Finding the strain along [001] under uniaxial stress that gives Cs2SrV4O12 (P4/mmm) a target effective hole mass

Target: an effective hole mass of 2.528 mₑ for Cs2SrV4O12 (P4/mmm), within 0.040 mₑ. The strain along [001] under uniaxial stress is varied. Runs use AM05 in SIESTA. Before these calculations, all structures had been relaxed with r2SCAN. Runs are available only at -3, -1.5, 0, +1.5 and +3 %.

Run 1 at 0 % gives 2.727 mₑ. This is above the target. To find the direction, a second run is made at -1.5 %. It gives 2.502 mₑ. That is close enough to 2.528 mₑ. Search done after two runs.